Finding the biaxial strain in the (0001) plane at which Zn2HgTe2Se (P3m1) has the desired density

This search concerns Zn2HgTe2Se (P3m1): which biaxial strain in the (0001) plane brings its density to 6.907 g/cm³, within 0.020 g/cm³? Each run is a calculation with PBEsol in GPAW. Only the settings -3.6, -2.4, -1.2 and 0 % are available for runs.

At 0 %, the first calculation yields 6.578 g/cm³. As stretching a crystal usually lowers its density, and the present result is too low, the setting −2.4 % lies on the appropriate side. Its run gives 6.786 g/cm³. Drawing a straight line through the last two results places the target at about −3.8 %. The run is made at −3.6 %, the nearest setting, and gives 6.895 g/cm³. Since this is within the tolerance, the search is closed, having taken three runs in total.